Calculations with PET-OMAD-S in UPET 0.3.1 are made for one candidate at a time, to find which of 9 crystals of space group P-6m2 has an entropy at 298 K of 14.82 J/(K·mol of atoms) within 0.90 J/(K·mol of atoms).

Each candidate is listed below with its mean atomic mass, known in advance.

| candidate | mean atomic mass (u) |
|---|---|
| BaLiAs | 73.1 |
| NbVN2 | 43.0 |
| SiC | 20.0 |
| Al2CuAg | 56.3 |
| TiMoN2 | 43.0 |
| NiCu3 | 62.3 |
| Al3Pt | 69.0 |
| TiNbN2 | 42.2 |
| NiRu2Mo | 89.2 |

Earlier results for crystals of space group P-6m2 indicate that a higher mean atomic mass mostly comes with a higher entropy at 298 K, and the candidates are chosen with this in mind. As the first candidate, NiCu3 is calculated, and its entropy at 298 K comes out as 30.46 J/(K·mol of atoms). The result exceeds the target, and a candidate with a lower mean atomic mass is therefore chosen, namely TiNbN2 (42.2 u). It yields 14.51 J/(K·mol of atoms). This crystal is therefore the one sought, and the search is ended.